# HgPtO2 (P2_1/c): finding the strain along [010] under uniaxial stress that gives the wanted transverse strain

Goal for HgPtO2 (P2_1/c): find the strain along [010] under uniaxial stress that gives a transverse strain of 0.839 %, to within 0.080 %. Runs are done in VASP at the PBEsol level. Runs can be done only at -2, -1, +1 and +2 %.

First run at +1 %: −0.400 %. A crystal that is stretched in one direction usually shrinks across it. With the value too low, that points to −2 % as the next setting. Result: 0.797 %. That meets the target: −2 %, with 0.797 %, after two runs.